Target: a band gap of 0.60 eV for WO3 (ReO3 type), with a tolerance of 0.01 eV. We vary the biaxial strain in the (001) plane and calculate each case with PBE in FLEUR MaX-R8.1. Structure relaxation was done first, with PBEsol, and the values here build on those structures. Only 0, +1, +2 and +3 % are possible settings for a run here.

We start at +2 % and get 0.54 eV. That is too low. One run does not tell us which way to go, so we try +3 % next and get 0.48 eV. Drawing a line through the last two points puts the target near +1.0 %. We take +1 %, the closest option, and get 0.59 eV. That is inside the tolerance. No further runs are needed.